How I found the pressure for a chosen volume per atom in Mg3Zn2O5 (R-3m)

The question is at which pressure the volume per atom of Mg3Zn2O5 (R-3m) reaches 9.64 Å³, within 0.02 Å³. I answered it with PBE calculations in VASP 6.6.1. Runs are only possible at 0, 2, 4 and 8 GPa, so I'll stick to those.

I started at 0 GPa and got 9.83 Å³. So far the value is too high. We know that pressure lowers the volume per atom, so the next setting I tried was 2 GPa. It gave 9.71 Å³. Fitting a straight line to the last two points puts the target near 3.2 GPa, so I ran the closest available setting, 4 GPa, and got 9.60 Å³. Neither 2 GPa nor 4 GPa is within the tolerance, although 9.64 Å³ lies between their results and there is no setting in between. 4 GPa is the closest, giving 9.60 Å³. Linear interpolation gives about 3.3 GPa for the target.